# Screening crystals that contain indium for a target band gap

The band gap is to be calculated, candidate by candidate, for 15 crystals that contain indium until one matches 0.69 eV within 0.10 eV. All runs use PBEsol in SIESTA. The structures used here were obtained from an earlier relaxation with PBE.

Known values of mean atomic mass for the candidates are as follows.

```
candidate             mean atomic mass (u)
Cs4NbInBr12 (R-3m)                    94.3
YSc2InN4 (R3m)                        43.7
In2Pd3Ge (R-3m)                      103.6
GaInN2 (Pna2_1)                       53.1
ScInN2 (R-3m)                         46.9
InAuSeS (R3m)                        105.7
ScInSi2O7 (C2)                        29.8
YAlInN3 (Imm2)                        45.5
TaInSi2O8 (I-4m2)                     40.0
ScAl2Ga4InN8 (I-4m2)                  37.8
Al3In2CuO8 (Cm)                       35.9
Sc3AlInN5 (R3m)                       34.7
Al2GaIn2P5 (Cm)                       50.8
In2PtBi2 (C2/c)                      168.5
YInB2N4 (Cm)                          35.2
```

Earlier results for crystals that contain indium show that a higher mean atomic mass mostly goes with a smaller band gap, which guides the choice of candidates.

For Al3In2CuO8, the first candidate, the band gap comes out as 0.00 eV.

Too low: the next candidate needs a lower mean atomic mass. ScInSi2O7, at 29.8 u, yields 3.33 eV.

To lower the result, the search moves to a higher mean atomic mass with YInB2N4 (35.2 u), which gives 0.67 eV.

This crystal meets the target of 0.69 eV within the tolerance, so the search stops here.